The question is which of 12 crystals of space group R3m has a minimum direct gap of 3.9 eV, within 0.1 eV. It is answered by calculating the minimum direct gap of the candidates one by one, with r2SCAN in VASP 6.6.1. The crystal structures used here had been relaxed beforehand with a different method, PBE.

The table below gives the known mean atomic mass of all candidates.

| candidate | mean atomic mass (u) |
|---|---|
| CdPbS2 | 95.9 |
| Al3InAs3P | 56.4 |
| YTlSeS | 101.1 |
| SrTiO3 | 36.7 |
| ScTaPd2Ge2 | 97.3 |
| ScTaPd2Sn2 | 112.7 |
| Al2GaB2N5 | 21.5 |
| ScTaPd2Si2 | 82.5 |
| ScAlO3 | 24.0 |
| SnPbO2 | 89.5 |
| GaAlN2 | 31.2 |
| NaSbSeS | 63.9 |

Earlier results for crystals of space group R3m show that those with a higher mean atomic mass mostly have a smaller minimum direct gap. This is used to guide the choice of the next candidate.

The calculation is first made for GaAlN2, giving 3.0 eV. This result is too low, so a crystal with a lower mean atomic mass is chosen next: Al2GaB2N5, whose mean atomic mass is 21.5 u. It gives 3.9 eV. A value of 3.9 eV is found for Al2GaB2N5, which is close enough to 3.9 eV. The search ends here, after two runs.